Let me now determine at which pressure the band gap of ZnCO3 (R-3c) equals 5.951 eV to within 0.010 eV. I calculate it with HSE06@PBE, running GPAW. The geometries used here come from an earlier relaxation with PBEsol, which is a different method. For this question I work with the settings 0, 5, 10, 15 and 20 GPa only, because those are the ones at which a run can be done.

Starting at 0 GPa, I find 5.836 eV. Since the first run sat at the edge of the range and fell short, I can only move in one direction. I take 10 GPa and obtain 6.026 eV. A linear estimate based on the last two runs points to about 6.1 GPa. At 5 GPa, the nearest available setting, the result is 5.953 eV. That meets the target 5.951 eV within the tolerance, and I stop.